Which of 10 films that contain arsenic has an ionisation energy of 5.502 eV, within 0.040 eV? The ionisation energy is calculated with r2SCAN in VASP 6.6.1, one candidate at a time. The table below lists the candidates together with their band gap, as obtained in earlier calculations.

| candidate | crystal structure | film | band gap (eV) |
|---|---|---|---|
| AlGa3As3P(010) | Cm | 9.9 Å | 1.13 |
| Si3As3N(0001) | P6_3/m | 3.8 Å | 2.42 |
| In3AsP2(100) | Imm2 | 6.3 Å | 0.86 |
| Ga2InSbAs2(100) | Imm2 | 4.2 Å | 1.54 |
| Ga2In3As5(11-20) | R3m | 6.3 Å | 0.68 |
| InAs(110) | zinc blende | 8.6 Å | 1.16 |
| In2SbAs(11-20) | P3m1 | 8.9 Å | 1.23 |
| Ga3InSb2As2(11-20) | P3m1 | 4.3 Å | 1.71 |
| GaIn2SbAs2(100) | Imm2 | 6.5 Å | 0.63 |
| KNa2AsO4(100) | I-42m | 8.6 Å | 3.87 |

In films that contain arsenic, as earlier calculations show, a larger band gap mostly coincides with a higher ionisation energy. The search takes this tendency as its guide.

The first candidate is In2SbAs(11-20), whose ionisation energy comes out as 5.128 eV.

Too low, then. Moving to a larger band gap leads to Ga3InSb2As2(11-20) (1.71 eV), for which the calculation returns 5.479 eV.

That matches the target of 5.502 eV, so this crystal is the one being looked for.